A target density of 3.74 g/cm³, with a tolerance of 0.01 g/cm³, is set for SiGe (zinc blende). The required biaxial strain in the (110) plane is located by calculations with PBE+rVV10L in VASP. Calculations can be carried out at -1.2, 0, +1.2 and +2.4 % and at no other settings.

The initial calculation is performed at 0 % and yields 3.81 g/cm³.
The value obtained so far is too high. Since stretching a crystal usually lowers its density, +2.4 % was run next, and 3.67 g/cm³ was obtained.
By linear estimate, the target should be reached at about +1.2 %. The next run is therefore made at +1.2 %, which gives 3.74 g/cm³.
The target of 3.74 g/cm³ is thereby met within the tolerance. No further runs are needed.

The runs are summarized in the following table in order of execution.

| strain (%) | density (g/cm³) |
|---|---|
| 0 | 3.81 |
| 2.4 | 3.67 |
| 1.2 | 3.74 |